## Which crystal to pick among crystals of space group R-3m that contain tellurium for a target elastic constant C12

The goal here is to find, among 13 crystals of space group R-3m that contain tellurium, one with an elastic constant C12 of 13.23 GPa, within 1.00 GPa. Candidates were calculated one after another with PBEsol in VASP. Previous calculations already provide the formation energy for all candidates. They are collected in the table.

| candidate | formation energy (eV/atom) |
|---|---|
| AgBiTe2 | -0.1374 |
| KLaTe2 | -1.4472 |
| AgSbTe2 | -0.0844 |
| CsBiTe2 | -0.6113 |
| InBiTe2 | -0.2354 |
| SnPbTe2 | -0.3301 |
| CaPbTe2 | -0.9886 |
| NaInTe2 | -0.5139 |
| Pb5Te4Se | -0.4044 |
| CsLaTe2 | -1.4615 |
| YTlTe2 | -1.0317 |
| KScTe2 | -1.2447 |
| RbLuTe2 | -1.3031 |

The choice is guided by earlier results for crystals of space group R-3m that contain tellurium. In these, crystals with a higher formation energy mostly also have a higher elastic constant C12.

The search begins with AgBiTe2, which gives 43.03 GPa.

That is too high, so a crystal with a lower formation energy comes next: CsLaTe2, with a formation energy of -1.4615 eV/atom. It gives 13.93 GPa.

That settles it. This crystal is the one looked for, after two runs in total.